# Picking one of the films with (110) faces by its ionisation energy

We want to find, among 11 films with (110) faces, one whose ionisation energy is 4.7 eV to within 0.1 eV. Each candidate is calculated in turn with PBEsol in VASP. The table below collects the band gap for every candidate, taken from earlier calculations.

| candidate | crystal structure | film | band gap (eV) |
|---|---|---|---|
| AlAs(110) | – | 8 Å, As at the surface | 1.043 |
| GdN(110) | rock salt | 7.0 Å | 0.241 |
| LiI(110) | rock salt | 8.4 Å | 3.729 |
| TiSiO4(110) | Imm2 | 9.7 Å | 0.855 |
| TiTaO4(110) | I4_1md | 9.5 Å | 0.165 |
| NaBr(110) | rock salt | 4.2 Å | 3.933 |
| Na3Cu2F5(110) | I4/mmm | 4.8 Å | 0.978 |
| Sc3InN4(110) | P4/mmm | 11.3 Å | 0.816 |
| CuI(110) | zinc blende | 18.9 Å | 1.393 |
| LiAlF4(110) | P-43m | 11.7 Å | 6.506 |
| MgGeAs2(110) | I-42d | 8.4 Å | 0.815 |

Since earlier results for films with (110) faces show that those with a larger band gap mostly have a higher ionisation energy, we let the band gap guide which candidate comes next.

The search begins with TiSiO4(110), at 6.2 eV.

Because the result is too high, we choose TiTaO4(110) next, whose band gap of 0.165 eV is smaller. Its value is 4.7 eV.

With this result the search is complete, as this crystal is the one we set out to find.